## Picking from crystals that contain silicon a crystal with the right minimum direct gap

Among 14 crystals that contain silicon, the aim was to find one whose minimum direct gap is 6.361 eV, give or take 0.200 eV. Each candidate was calculated in turn with PBE0@PBE, using GPAW. The crystal structures themselves come from an earlier relaxation with PBEsol. Here are the candidates with their mean atomic mass, which we already know:

| candidate | structure | mean atomic mass (u) |
|---|---|---|
| SiO2 | rutile | 20.03 |
| Si2N2O | Cmc2_1 | 20.04 |
| MgSiN2 | Pna2_1 | 20.10 |
| Si3SnO8 | Immm | 27.58 |
| Zr2HfSiO8 | Pm | 43.08 |
| LiSiBSe4 | I-4 | 51.67 |
| Si2GeC | I-42d | 35.20 |
| SnSiO4 | Cmmm | 35.13 |
| SiGe | R-3m | 50.36 |
| HfSiSnO6 | P1 | 46.81 |
| Si4GeC5 | P3m1 | 24.50 |
| SiGe | P3m1 | 50.36 |
| HfSi2N4 | Cc | 41.53 |
| SiC | wurtzite | 20.05 |

Past results for crystals that contain silicon show the mean atomic mass and minimum direct gap moving in opposite directions for the most part, with a higher mean atomic mass generally meaning a smaller minimum direct gap. That shaped the order of the search.

The search began with HfSi2N4, giving 4.030 eV.

With the result too low, I turned to Si3SnO8, which has a lower mean atomic mass (27.58 u), and obtained 6.312 eV.

This crystal fits the target, so no further candidates needed checking.